## Locating the biaxial strain in the (001) plane at which ScGa3O6 (Cm) reaches a set band gap

At which biaxial strain in the (001) plane does the band gap of ScGa3O6 (Cm) reach 2.990 eV, within 0.010 eV? We answer this with PBEsol calculations in VASP. The available runs cover -3.6, -2.4, -1.2 and 0 % and no other settings.

At 0 %, the first result is 2.701 eV. Run one was made at the edge of the available settings. Its value was too low, which leaves settings on one side only. Setting −1.2 % comes next and gives 2.830 eV. A linear estimate from the last two runs puts the target near −2.7 %. We run at −2.4 %, the closest available setting, and obtain 2.924 eV. The straight line through the last two results meets the target at roughly −3.2 %. Running at the nearest setting, −3.6 %, gives 2.996 eV. The result is close enough to 2.990 eV, and no further runs are needed.